## Search over the biaxial strain in the (001) plane for a target density of AlP (zinc blende)

We searched for the biaxial strain in the (001) plane that brought the density of AlP (zinc blende) to 2.40 g/cm³, within 0.01 g/cm³, using r2SCAN calculations performed with VASP. The grid of settings comprised -2, -1, 0, +1 and +2 % only.

A first calculation was made at 0 % and gave 2.35 g/cm³.

Because stretching a crystal usually lowers its density, and the result up to that point was too low, −2 % was chosen next. It gave 2.40 g/cm³.

This agreed with the target of 2.40 g/cm³ within the tolerance, and no more runs were needed after two runs.